The goal is to find the biaxial strain in the (001) plane that brings the density of NaSbS2 (C2/m) to 3.81 g/cm³, with a tolerance of 0.01 g/cm³. Each run is an r2SCAN calculation in VASP. In this exercise, calculations are limited to -1.5, 0, +1.5 and +3 %.

Starting at +3 %, we obtain 3.56 g/cm³. So far the value is too low. Since stretching a crystal usually lowers its density, the next run uses 0 %, which gives 3.73 g/cm³. Fitting a straight line through the last two runs gives about −1.4 % for the target. The next run is therefore at −1.5 %, the nearest available setting, and gives 3.81 g/cm³. The result is within the tolerance, and the search is finished after three runs.